Target band gap of BaTiSnPbO6 (F-43m): search over strain along [001] under uniaxial stress

Sought: the strain along [001] under uniaxial stress at which BaTiSnPbO6 (F-43m) has a band gap of 4.32 eV, within 0.01 eV. Calculated with HSEsol in VASP 6.6.1. The crystal structures had been relaxed with PBE before these calculations. The settings open to calculation are -2.4, -1.2, 0, +1.2 and +2.4 %, and no others.

A first run at 0 % yields 4.25 eV.

The result lies below the target, and a single run gives no direction. The run at −2.4 % gives 4.32 eV. That is close enough to the target, so the search stops here.